The question is which share of Hg replaced by Be brings the longitudinal speed of sound of HgS (zinc blende) to 4.365 km/s, within 0.300 km/s. Each run uses PBEsol in VASP. Available settings for runs: 0, 25, 50, 75 and 100 %, and none in between.

At 0 %, the result is 3.280 km/s. The first run sat at the edge of the settings and fell short. Only one side is left to try. 25 % comes next and yields 3.763 km/s. A straight line through the last two runs reaches the target at about 56 %. The nearest available setting, 50 %, gives 4.454 km/s. This is within tolerance of the target, 4.365 km/s, and the search ends after three runs.